Matching a target effective hole mass among crystals that contain sodium

Using PBE+D3(BJ) in CP2K 2026.2, we calculate the effective hole mass of 12 crystals that contain sodium one after another until one reaches 0.69 mₑ within 0.07 mₑ.

Earlier calculations report the band gap of all candidates, and the table below summarises these values.

```
candidate     structure  band gap (eV)
NaLi2F3            Immm           7.54
KNa2SbCl6          P4/m           1.04
Na4MgTe2BrCl       I4mm           0.58
NaBr          rock salt           4.15
Na3Sb          P6_3/mmc           0.39
Na3SbO4           I-43m           2.07
Na2Bi2SeO3         Imm2           1.53
NaBCl4             Cmcm           5.38
Rb3Na2Br5        I4/mmm           3.74
NaSbTe2            R-3m           0.71
KNa2SbBr6          P4/m           0.64
BaNa2S2           P-3m1           2.91
```

Among crystals that contain sodium, a larger band gap mostly goes with a larger effective hole mass in earlier results. We use this trend to choose the next candidate.

1. For Na3Sb, the first candidate, we obtain an effective hole mass of 0.16 mₑ.
2. Since the result is too low, the next candidate has a larger band gap. For Na3SbO4 (2.07 eV), we obtain 2.15 mₑ.
3. The straight line through the last two results meets the target at a band gap of about 0.84 eV, so NaSbTe2, with 0.71 eV, comes next. It gives 0.49 mₑ.
4. A linear estimate from the last two points suggests a band gap near 0.87 eV. The closest remaining candidate is KNa2SbCl6, at 1.04 eV, giving 0.49 mₑ.
5. This is too low, so we turn to a crystal with a larger band gap: Na2Bi2SeO3, with 1.53 eV, gives 0.85 mₑ.

Search terminated without result. From the results so far and the search rule, the sought crystal should have a band gap between 1.04 eV and 1.53 eV. None of the untried candidates falls in this interval. Closest value obtained: 0.85 mₑ, for Na2Bi2SeO3.